At which biaxial strain in the (001) plane does the density of BaTiO3 (cubic perovskite) come to 6.01 g/cm³, within 0.01 g/cm³? Calculations with PBEsol, run in GPAW, are used to settle this. The available settings are -1.5, -0.75, 0, +0.75 and +1.5 %, and runs at any other setting are not possible.

The initial run is made at 0 % and returns 6.13 g/cm³.

The value obtained so far is too high. Because stretching a crystal usually lowers its density, the search moves to +1.5 %, which gives 6.01 g/cm³.

The value is close enough to the target, and the workflow ends the search at this point.